For TiAl4Ag2Mo (P4/mmm), I searched for the strain along [100] under uniaxial stress that gives a volume per atom of 15.998 Å³ within 0.005 Å³, using PET-OMat-S in UPET. The setting can only take the values -1, -0.5, 0, +0.5 and +1 %.

A first run at 0 % yields 15.972 Å³.
The value so far is too low. Since stretching a crystal usually gives it more volume, the next setting to try is +0.5 %, which gives 15.996 Å³.
That is within the tolerance of the target, so the search stops here after two runs.